Screening crystals of two elements for a specified transverse speed of sound

Which of these 15 crystals of two elements reaches a transverse speed of sound of 2.80 km/s, within 0.07 km/s? Candidates are calculated singly with PET-OMat-S in UPET 0.3.1. Below, mean nearest-neighbour distance for each candidate, taken from earlier calculations.

\begin{tabular}{lrr}
\hline
candidate & structure & mean nearest-neighbour distance (Å) \\
\hline
Co4Rh & I4/m & 2.485 \\
Ge5C3 & P-43m & 2.100 \\
Co2Cu & CdI2 type & 2.444 \\
Ta2Nb3 & R-3m & 2.820 \\
Al3Co2 & R-3m & 2.468 \\
CoNi & P4/mmm & 2.458 \\
NaCu2 & cubic Laves & 2.699 \\
InSb & zinc blende & 2.873 \\
Cu3Au & Cu3Au type & 2.665 \\
Si3Sn & R3m & 2.427 \\
Al3Rh5 & Cmmm & 2.581 \\
V3Cu2 & I4/mmm & 2.537 \\
ThGa & Cmcm & 2.891 \\
TaW5 & Cmmm & 2.753 \\
W3Mo5 & Cmm2 & 2.740 \\
\hline
\end{tabular}

Earlier results for crystals of two elements show mean nearest-neighbour distance and transverse speed of sound mostly moving in opposite directions: a larger mean nearest-neighbour distance, a lower transverse speed of sound. The next candidate is chosen accordingly.

1. Calculating Co2Cu first yields a transverse speed of sound of 2.94 km/s.
2. Since the value is too high, Co4Rh follows, its mean nearest-neighbour distance being larger at 2.485 Å. It yields 2.93 km/s.
3. To bring the value down, we choose a larger mean nearest-neighbour distance. V3Cu2 has 2.537 Å and gives 2.82 km/s.

This is the crystal sought, found after three runs.